Tuning the density of GaInAs2 (P3m1) by biaxial strain in the (11-20) plane

GaInAs2 (P3m1): vary biaxial strain in the (11-20) plane until the density is 5.40 g/cm³ (tolerance 0.01 g/cm³). Calculated with PBEsol using VASP. Runs are available only at -0.75, 0, +0.75 and +1.5 %.

Initial setting +1.5 %, result 5.35 g/cm³. +0.75 % was chosen next because stretching a crystal usually lowers its density and the value so far is too low. It gives 5.40 g/cm³. That meets the tolerance. No further runs needed.